# Looking through crystals of space group C2/m for the target band gap

Which of 12 crystals of space group C2/m reaches a band gap of 4.470 eV, within 0.200 eV? We compute candidates one by one using PBE+D4 in CP2K.

Below, the table gives each candidate with its formation energy from earlier calculations.

```
candidate  formation energy (eV/atom)
AuBiCl4                        -0.661
As2Te2Se                        0.010
NaLiCO3                        -1.749
In3Cu5O4                       -0.376
In3Au5O4                       -0.148
Li2CO3                         -1.843
CuBiCl4                        -0.790
AgBiCl4                        -0.890
Sb2Se3                         -0.212
CuPH2O2                        -0.701
Sb2Te3                         -0.077
AgPH2O2                        -0.743
```

For crystals of space group C2/m, earlier results link a higher formation energy to a smaller band gap in most cases. That guides which candidate comes next. Starting candidate CuBiCl4. Result: 0.691 eV. Too low. We pick Li2CO3 with a lower formation energy of -1.843 eV/atom and obtain 4.496 eV. Li2CO3 meets the target with 4.496 eV. The search ends after two runs.